This entry records a search for the pressure at which Ti2TaAl6 (C222) attains a mean nearest-neighbour distance of 2.6012 Å to within 0.0060 Å, using PET-MAD-S 1.6 in UPET. Calculations for this entry are available only at 0, 5, 10 and 20 GPa.

At 0 GPa, the starting point, the calculation yields 2.7091 Å.

Given that pressure usually brings the atoms closer together, a result that is too high calls for a move toward 10 GPa. The run there gives 2.6477 Å.

A linear estimate from the last two results puts the target near 17.6 GPa, so the next run is at 20 GPa, the closest setting available, and gives 2.5980 Å.

This result lies within the tolerance, and the search ends.

The table that follows lists each of these runs in turn, in the order they were made.

| pressure (GPa) | mean nearest-neighbour distance (Å) |
|---|---|
| 0 | 2.7091 |
| 10 | 2.6477 |
| 20 | 2.5980 |